Tuning the minimum direct gap of GaInAs2 (P-4m2) through the biaxial strain in the (001) plane

At which biaxial strain in the (001) plane does the minimum direct gap of GaInAs2 (P-4m2) reach 0.259 eV, within 0.004 eV? We answer this with a series of r2SCAN calculations in VASP 6.6.1. Because the runs could be performed only at -0.8, 0, +0.8 and +1.6 %, the search for the wanted value is restricted to these settings.

At 0 %, the initial run gives 0.287 eV. The value is too high. Because one run cannot indicate the direction, a second one at +1.6 % is needed, and it gives 0.225 eV.

Following a linear estimate of about +0.72 % from the last two runs, we take the closest available setting, +0.8 %, which gives 0.258 eV. This lies within the tolerance, so the search ends here.

All of these runs are collected in the following table in the order in which they were carried out.

```
strain (%)  minimum direct gap (eV)
0                             0.287
1.6                           0.225
0.8                           0.258
```